The pressure is varied until the lattice parameter a of AlGa7N8 (Cm) equals 21.39 Å to within 0.01 Å. Each run is a calculation with CHGNet 0.3.0 in the chgnet package. The set of admissible settings is restricted to 0, 2, 4, 6 and 8 GPa.

A first calculation is carried out at 0 GPa. It gives 21.46 Å.

At this stage the result is too high. It is known that pressure usually shortens the lattice parameters. The search therefore moves to 4 GPa, where the calculated value is 21.31 Å.

Fitting a straight line to the two most recent runs gives an estimate of about 1.9 GPa. The nearest setting that can be used is 2 GPa, where the result is 21.39 Å.

As this lies within the tolerance, the search terminates here.